A target minimum direct gap among crystals of space group P4/mmm

Using HSE06@PBE in GPAW, we calculate the minimum direct gap of 15 crystals of space group P4/mmm one at a time until one lies within 0.10 eV of 3.56 eV. These calculations start from structures relaxed with r2SCAN. The following table gives the known mean atomic mass for each candidate.

| candidate | mean atomic mass (u) |
|---|---|
| HfSnSO2 | 72.25 |
| Mg3ZnSe4 | 56.77 |
| La2LuAlO6 | 57.58 |
| Sr2TaAlO6 | 47.92 |
| Tl2ICl | 142.78 |
| CsPbI2Br | 134.76 |
| Sr2SeS | 71.57 |
| MgHfAl2O6 | 35.28 |
| TaO2F | 57.99 |
| HfGeSO2 | 63.04 |
| Na4SeS | 33.83 |
| K2SnPbF6 | 51.81 |
| SrZrAl2O6 | 32.88 |
| HfPbSO2 | 89.95 |
| CaZr2PbO6 | 52.57 |

Among crystals of space group P4/mmm, a higher mean atomic mass has mostly gone with a smaller minimum direct gap in earlier results. The search uses this to choose candidates.

The search begins with Tl2ICl, which gives 2.28 eV.

We need a higher value and therefore a lower mean atomic mass. The next candidate, HfPbSO2 (89.95 u), yields 2.06 eV.

The result for HfPbSO2 moved away from the target, against the rule of thumb. The mean atomic mass is therefore not all that counts, and the search goes on. We need a higher value and therefore a lower mean atomic mass. The next candidate, Sr2TaAlO6 (47.92 u), yields 3.55 eV.

This is the crystal the search was looking for.